Selection of a crystal with a required mean nearest-neighbour distance from crystals with the rock-salt structure that contain sulfur

This entry records the search for a crystal, among 11 crystals with the rock-salt structure that contain sulfur, with a mean nearest-neighbour distance of 2.822 Å, within 0.010 Å. The mean nearest-neighbour distance is calculated with MACE-MPA-0 in MACE, one candidate at a time. The following table lists the candidates together with their mean atomic mass, which is already known.

```
candidate,mean atomic mass (u)
MnS,43
SmS,91
InS,73
NdS,88
LuS,104
EuS,92
CdS,72
ZrS,62
YbS,103
MgS,28
ZnS,49
```

Earlier results for crystals with the rock-salt structure that contain sulfur show that those with a higher mean atomic mass mostly have a larger mean nearest-neighbour distance. This trend guides the choice of the next candidate.

Calculated first, MgS gives a mean nearest-neighbour distance of 2.607 Å.

This lies below the target. With its higher mean atomic mass of 72 u, CdS is calculated next and gives 2.753 Å.

The straight line defined by the last two results meets the target at a mean atomic mass of approximately 93 u. The next calculation is therefore for EuS, whose mean atomic mass of 92 u is the closest available, and it gives 2.929 Å.

A linear estimate from the two most recent results places the target near a mean atomic mass of 80 u. The closest remaining candidate is InS (73 u), which yields 2.826 Å.

The deviation from the target is within the tolerance, which identifies this crystal as the one sought.